Using MACE-MPA-0 in MACE 0.3.16, we calculate the volume per atom of 11 crystals of space group Imm2 that contain phosphorus in sequence until one reaches 20.97 Å³ within 0.60 Å³.

The following table gives the known mean atomic mass of every candidate.

```
candidate  mean atomic mass (u)
Al2In3P5                     55
AlB4AsP4                     27
Al2GaAsP2                    43
B3PN2                        15
GaIn4AsP4                    73
Ga3BiAsP                     87
Ga3Sb2P                      81
Ta3As2P                     121
AlIn2Sb2P                    89
AlIn2SbP2                    73
AlIn2AsP2                    66
```

Earlier results for crystals of space group Imm2 that contain phosphorus show that a higher mean atomic mass mostly goes with a larger volume per atom, which guides the choice of candidates. Starting with AlIn2AsP2, we obtain a volume per atom of 25.41 Å³. This is too high, so a crystal with a lower mean atomic mass follows: Al2In3P5, with 55 u. It gives 24.08 Å³. Linear estimation gives a mean atomic mass of about 29 u for the target. Among the candidates left, AlB4AsP4 lies nearest at 27 u, and its result is 13.50 Å³. A linear estimate from the last two results places the target near a mean atomic mass of 47 u. The closest remaining candidate, Al2GaAsP2 at 43 u, yields 21.61 Å³. Within the candidate set, the search yields no hit. The expected mean atomic mass of the wanted crystal, inferred from the results and the guiding rule, lies between 27 u and 43 u. No untried candidate falls in this range. The closest computed value is 21.61 Å³, for Al2GaAsP2.